Exercise: at which pressure does the change in volume per atom of Ni3PdSi2 (P-3m1) reach −3.0 %, within 0.1 %? We answer this with PBE calculations in VASP 6.6.1. Consider only 1.5, 3, 4.5 and 6 GPa, since runs at any other setting are not possible here.

At 1.5 GPa, the calculation yields −0.8 %. At the outermost setting the value is too high. The remaining candidates all lie on one side, and the next is 3 GPa. This run gives −1.6 %. Drawing a straight line through the last two results puts the target near 5.6 GPa. The closest setting available is 6 GPa. It gives −3.0 %. Since this agrees with the target −3.0 % within the tolerance, the search stops here.